Our goal here is a density of 9.568 g/cm³ for Ti3Pt3SiGe2 (P3m1), within 0.010 g/cm³. We vary the biaxial strain in the (0001) plane and calculate each setting with PBE in VASP. The settings we can actually compute are -1, -0.5, 0, +0.5 and +1 %, and that is the full list.

At 0 %, our first calculation gives 9.448 g/cm³.

Right now we are too low. Here the physics helps: stretching a crystal usually lowers its density. That points us to -1 %, which gives 9.565 g/cm³.

We now hit 9.568 g/cm³ within the tolerance, which finishes the search after two runs.